The question is at which biaxial strain in the (0001) plane the volume per atom of Bi2Te3 (R-3m) reaches 32.70 Å³, within 0.04 Å³. We answer it with LDA calculations in CP2K. Keep in mind that calculations are possible at -1.5, -0.75, 0, +0.75 and +1.5 % and at no other settings.

At 0 %, the first calculation gives 33.14 Å³. Known from physics: stretching a crystal usually gives it more volume. With the current value too high, the search moves to -0.75 % and obtains 32.91 Å³. Drawing a straight line through the last two results, we expect the target near -1.43 %. The closest setting we can use is -1.5 %. It gives 32.71 Å³. With this, the target of 32.70 Å³ is met within the tolerance, and the search stops.